Goal: a mean nearest-neighbour distance of 2.510 Å for InFe2Co4Sb (R-3m), within 0.003 Å, by varying the shear strain between [11-20] and [1-100]. All runs use PBE in the unnamed code. Runs are possible only at 0, +2.25, +4.5 and +6.75 %.

At 0 %, the first calculation gives 2.569 Å. Result of the first run, at the edge of the range: too high. The search therefore moves to the only side left and runs +2.25 %, obtaining 2.551 Å. The linear estimate from the last two runs is about +7.4 %. The next run uses the nearest available setting, +6.75 %, and gives 2.508 Å. The tolerance is met, which completes the search after three runs.